## Setting the pressure of Pb (bcc) by variation of volume per atom

This entry records a search for the volume per atom at which Pb (bcc) has a pressure of 5.9 GPa, to within 0.4 GPa. All runs use RPBE in VASP 6.6.1. Calculations could be carried out only at the following settings: 29.22, 30.549, 31.877, 34.533 and 35.861 Å³.

At 35.861 Å³, the result was -2.1 GPa. Since the value so far is too low and a smaller volume means a higher pressure, the search continued with 31.877 Å³. This run gave 1.7 GPa. The last two results, joined by a straight line, indicate roughly 27.5 Å³. At 29.22 Å³, the closest setting, the result was 6.0 GPa. With 6.0 GPa at 29.22 Å³, the target of 5.9 GPa is met. The search is complete after three runs.